For GaN (wurtzite), I searched for the biaxial strain in the (0001) plane that brings the band gap to 2.3 eV ± 0.1 eV. All runs used G0W0@PBE in ABINIT. The geometries come from a prior relaxation with PBE. I can only run calculations at the following settings: 0, +1.5, +3 and +4.5 %.

At 0 %, the first result was 2.5 eV.

Because the first result was too high at the extreme setting, only one side of the range is left to search. I took +3 % next and obtained 2.0 eV.

From a straight line through the last two runs I expected the target near +1.2 %. The run at +1.5 %, the nearest setting, gave 2.3 eV.

At +1.5 % I obtained 2.3 eV, which meets the target. In total I needed three runs.